Find the strain along [100] under uniaxial stress for which the volume per atom of BaAgSeF (P4/nmm) equals 22.490 Å³, within 0.010 Å³. The calculations use r2SCAN and run in the unnamed plane-wave code. A calculation is possible at 0, +1, +2 and +3 %, but at no other setting.

The first run is at +3 %. It gives 22.703 Å³. The value so far is too high. We know that stretching a crystal usually gives it more volume. So the next setting is +1 %, on the side this points to. It gives 22.556 Å³. A linear estimate from the last two runs gives about +0.1 %. The nearest available setting is 0 %. There we get 22.483 Å³. This value is close enough to the target of 22.490 Å³. The search stops here.